Looking for a crystal with a chosen electron affinity among films with (11-20) faces

I tried to identify which of 10 films with (11-20) faces has an electron affinity matching 1.311 eV within 0.100 eV. For this I ran HSE06@PBE calculations in GPAW 26.7.0, one candidate at a time. All structures were taken from an earlier relaxation with PBE.

The following table shows the band gap of the candidates, as known from earlier calculations.

```
candidate	crystal structure	film	band gap (eV)
B3SbP2(11-20)	P3m1	8.5 Å	0.81
Li2TaSbO6(11-20)	R-3	7.8 Å	3.82
LiCl(11-20)	wurtzite	13.7 Å	7.11
LaAgO2(11-20)	R-3m	3.8 Å	4.05
CdTe(11-20)	wurtzite	11.6 Å	2.03
KBiS2(11-20)	R-3m	6.2 Å	1.44
CdZnS2(11-20)	R3m	4.0 Å	3.40
TlBiS2(11-20)	R-3m	8.3 Å	2.19
CsNaCl2(11-20)	R-3m	6.7 Å	5.21
MgZnCdO3(11-20)	P3m1	9.4 Å	2.19
```

Earlier results for films with (11-20) faces show that those with a larger band gap mostly have a smaller electron affinity. I used this to guide my choice.

I began the search with LaAgO2(11-20) and obtained 1.709 eV. Since the result was above the target, I moved to a larger band gap and tried CsNaCl2(11-20) (5.21 eV), which gave 1.280 eV. This crystal is the one I was looking for, so the search ended there.